At what pressure does the lattice parameter a of Al (fcc) reach 4.00 Å, to within 0.01 Å? We answer this with calculations using MEAM in LAMMPS. The runs are restricted to 0, 3, 6 and 12 GPa, and no other settings can be used.

A first run at 0 GPa yields 4.04 Å. At this stage the value is too high. We know that pressure usually shortens the lattice parameters, so we move to 6 GPa and obtain 3.96 Å. A linear estimate from the last two runs puts the target at about 3.0 GPa. The nearest setting we can use is 3 GPa, giving 4.00 Å. The target of 4.00 Å is reached at 3 GPa, which gives 4.00 Å. This took three runs.